We sought, among 12 crystals that contain carbon, a crystal with a formation energy of −0.870 eV/atom to within 0.050 eV/atom. Candidates were calculated one after another with PBEsol using GPAW 26.7.0.

As a starting point, the table below lists the volume per atom of each candidate as obtained in earlier calculations.

| candidate | structure | volume per atom (Å³) |
|---|---|---|
| ZrSi7Ge4C4 | P3m1 | 14.800 |
| Ta2Nb3C2N3 | Amm2 | 10.857 |
| TaSiC2 | R3m | 12.196 |
| RbC2N3 | Pbcm | 17.602 |
| In4SeC2S | I-4 | 20.968 |
| Al2CS | P3m1 | 15.394 |
| Pb7C | Amm2 | 31.703 |
| ZrTaC2 | Pmmm | 12.215 |
| GeC3O8 | C2 | 8.846 |
| Si3C | Pmn2_1 | 14.677 |
| ZrTaC2 | I4_1/amd | 11.723 |
| ZrTaC2 | P3m1 | 11.754 |

The choice of candidates was guided by earlier results for crystals that contain carbon, in which a larger volume per atom mostly goes with a higher formation energy. The first candidate, Pb7C, gives a formation energy of 0.557 eV/atom. As the result exceeds the target, we turned to a crystal with a smaller volume per atom, namely Al2CS (15.394 Å³), which yields −0.443 eV/atom. With the value above the target, the search moved to Ta2Nb3C2N3, a crystal with a smaller volume per atom (10.857 Å³), which gives −0.935 eV/atom. A straight line through the two most recent results meets the target at a volume per atom near 11.456 Å³. The nearest remaining candidate, ZrTaC2 (I4_1/amd) with 11.723 Å³, gives −0.841 eV/atom. This agrees with the target of −0.870 eV/atom within the tolerance, so this crystal is the one sought, identified after four runs.